## Biaxial strain in the (100) plane required for a specified maximum atomic spin moment in MnN (I4/mmm)

Target: a maximum atomic spin moment of 3.492 μB for MnN (I4/mmm), tolerance 0.008 μB. Variable: biaxial strain in the (100) plane. Calculations: mBEEF in VASP. Before these calculations, all structures had been relaxed with PBEsol. The accessible settings are limited to -2, -1, 0, +1 and +2 %.

Starting at 0 %, the calculation gives 3.450 μB.

The result is below the target. A second run at -1 % is needed to see which way to go, and it gives 3.411 μB.

By a linear estimate, the target lies at about +1.1 %. Running at the nearest available setting, +1 %, gives 3.489 μB.

Result accepted: 3.489 μB at +1 %. This meets the target after three runs.

For reference, the runs described above are tabulated here in chronological order.

| strain (%) | max. spin moment of an atom (μB) |
|---|---|
| 0 | 3.450 |
| -1 | 3.411 |
| 1 | 3.489 |